The aim is a minimum direct gap of 6.891 eV (tolerance 0.008 eV) for CaF2 (fluorite), to be reached by adjusting the thickness of a film with (111) faces. All runs are carried out with GPAW at the PBE level. No settings other than 6.4, 9.6, 12.7 and 15.9 Å are available for runs.

The initial run is carried out at 6.4 Å and gives 6.733 eV.

At the outermost setting used in the first run, the value came out too low, which leaves only the settings on one side. Of these, 9.6 Å is taken next and gives 6.819 eV.

The result moved toward the target without reaching it. Continuing to 12.7 Å gives 6.864 eV.

Since the target was approached but not reached, the search is continued to 15.9 Å, where 6.889 eV is obtained.

Agreement with the target within the tolerance is reached, and the search is closed, four runs having been made.